**The density of ZnCr2S4 (spinel) as a function of biaxial strain in the (001) plane: locating the target**

For ZnCr2S4 (spinel), we are looking for the biaxial strain in the (001) plane that gives a density of 3.95 g/cm³ within 0.01 g/cm³. Each run is a CHGNet 0.3.0 calculation in the chgnet package. Runs are only possible at -2.4, -1.6, -0.8 and 0 %.

We started at −2.4 % and got 4.01 g/cm³.

Our current value is too high, and stretching a crystal usually lowers its density. That tells us which side to search, so the next setting was −0.8 %, giving 3.95 g/cm³. That result falls inside the tolerance, which completes the search.